The aim was to find which of 13 crystals that contain molybdenum had a density of 8.90 g/cm³, within 0.20 g/cm³. The density was calculated for one candidate at a time with PET-OMat-S in UPET. The candidates and their known mean atomic masses are listed below.

| candidate | structure | mean atomic mass (u) |
|---|---|---|
| Ru5Mo3 | R32 | 99.15 |
| Ti2AlMoC2 | P6_3mc | 40.45 |
| MoTe3O12 | R-3 | 41.92 |
| CoCuAgMo | F-43m | 81.57 |
| HfMoSi2C4 | P3m1 | 47.33 |
| TiRe2Mo | Heusler | 129.06 |
| TaCo6Mo | P-6m2 | 78.81 |
| V3Co4MoSi4 | P-43m | 49.74 |
| RuMo | CsCl type | 98.51 |
| NbMoCN | P4/mmm | 53.72 |
| MoN | rock salt | 54.98 |
| ZrMo2N3 | Immm | 54.19 |
| RuMo2N3 | P-6m2 | 55.83 |

Among crystals that contain molybdenum, a higher mean atomic mass had mostly gone with a higher density in earlier results. The search used this as a guide, within crystals that contain molybdenum only. Candidate 1, CoCuAgMo, gave a density of 9.83 g/cm³. The result lay above the target. The next candidate, RuMo2N3, had a lower mean atomic mass (55.83 u) and gave 8.98 g/cm³. The match was found here, after two runs.